# Finding the share of Ga replaced by Al at which Ga3InO6 (R3) reaches a chosen lattice parameter c

For Ga3InO6 (R3), the task is to find the share of Ga replaced by Al at which the lattice parameter c comes to 13.4916 Å, give or take 0.0100 Å. The runs were done with PBE in VASP. One thing to be aware of is that the setting cannot be varied freely. Runs are possible at 0, 33.3, 66.7 and 100 % and at no other values.

The first run, at 33.3 %, gives 13.8197 Å. This is above the target. With only one point it is not clear in which direction to move, so I tried 100 % next, which gives 13.4617 Å. The target lies between the results at 33.3 % and 100 %, so the next run is at 66.7 %, between the two. It gives 13.4925 Å. That is within the tolerance, so the search stops here. By interpolation between the runs, the setting for exactly 13.4916 Å is about 67.7 %.